# In search of the right pressure: the lattice parameter b of Ni4B3 (Pnma)

At which pressure does the lattice parameter b of Ni4B3 (Pnma) reach 2.969 Å, within 0.001 Å? Calculations with r2SCAN in VASP 6.6.1 are used to answer this question. Within this study, a crystal can be computed at 0, 3, 6 and 9 GPa only.

An initial run is made at 0 GPa, and it gives 2.979 Å. It is well established that pressure usually shortens the lattice parameters. As the current result was too high, the setting 3 GPa was the sensible next choice, and it returned 2.969 Å. With this result inside the tolerance, the search is complete after two runs.